The task is to find, among 9 crystals of three elements, one with a longitudinal speed of sound of 3.8 km/s within 0.2 km/s. The longitudinal speed of sound is calculated with MACE-MPA-0 in MACE, candidate by candidate.

The mean nearest-neighbour distance of each candidate is known from earlier calculations:

```
candidate  structure  mean nearest-neighbour distance (Å)
Hf2GaPt         Pmmm                               2.9123
Nb6InSn         Pm-3                               2.7456
Nb3V2N5           Cm                               2.1462
Li2ZrN2        P-3m1                               2.1390
HfNiGe2       Pmn2_1                               2.4770
Ga2PdPt5      I4/mmm                               2.7843
ScIn3O6           Pc                               2.1373
CdSnSb2        I-42d                               2.8566
GaAlAs2         P3m1                               2.4818
```

Earlier results show that for crystals of three elements the mean nearest-neighbour distance and the longitudinal speed of sound mostly move in opposite directions: a larger mean nearest-neighbour distance, a lower longitudinal speed of sound. The choice follows this rule.

Starting with Nb6InSn, we obtain a longitudinal speed of sound of 4.9 km/s.

This is too high, so next is a crystal with a larger mean nearest-neighbour distance: Hf2GaPt, with 2.9123 Å. It gives 3.8 km/s.

With the target, 3.8 km/s, met, this is the crystal sought. The search ends after two runs.